## Search among sheets that contain tantalum for a target work function

Calculations with PBE+D3(BJ) in GPAW are made for one candidate after another, to find which of 11 sheets that contain tantalum has a work function of 5.394 eV within 0.020 eV. For each candidate, previous calculations provide the mean nearest-neighbour distance, as shown below.

| candidate | form | mean nearest-neighbour distance (Å) |
|---|---|---|
| TaNbPdSe6 | single layer | 2.53 |
| ZrHf2TaSe8 | 2 layers | 2.64 |
| Ta3Br8 | single layer | 2.63 |
| TaMoSe4 | single layer | 2.56 |
| TaWTe4 | 2 layers | 2.73 |
| Zr3TaSe8 | single layer | 2.65 |
| Ta2ZnS4 | 2 layers | 2.47 |
| TaWSe4 | 2 layers | 2.55 |
| TaSe2 | turned 180°, Se over Ta | 2.60 |
| TaAlTe4 | single layer | 2.77 |
| ZrTaS4 | 2 layers | 2.49 |

Among sheets that contain tantalum, a larger mean nearest-neighbour distance has in earlier results mostly gone with a smaller work function. The search makes use of this.

Starting with Zr3TaSe8, the result is 5.040 eV. Since the result is too low, TaMoSe4 is chosen next for its smaller mean nearest-neighbour distance of 2.56 Å. The result is 5.397 eV. TaMoSe4 meets the target with 5.397 eV, after two runs.